## Tuning CoMo2 (fluorite) to a target lattice parameter a by way of the pressure

Target: a lattice parameter a of 5.64 Å for CoMo2 (fluorite), within 0.01 Å, to be reached by adjusting the pressure. Runs use PBEsol in VASP. Possible settings: 0, 4, 8 and 16 GPa only.

The first run, at 0 GPa, gives 5.67 Å. Pressure usually shortens the lattice parameters. With the current value too high, that points to 4 GPa, which gives 5.64 Å. This is within the tolerance, so the search ends.